Calculations with PBE in VASP were used to determine the strain along [010] under uniaxial stress for which FeCo7 (Cmm2) reaches a volume per atom of 10.874 Å³, within 0.010 Å³. The available runs are restricted to -2, -1, 0, +1 and +2 %, and intermediate settings were not computed.

At +2 %, the starting point, the result is 11.061 Å³. The value so far is too high, and since stretching a crystal usually gives it more volume, the next run moved to +1 %, which gave 10.996 Å³. A linear estimate from the last two runs points to about -0.9 %. We used -1 %, as near to this as possible, and found 10.873 Å³. This lies within the tolerance around the target of 10.874 Å³, so the search ends after three runs.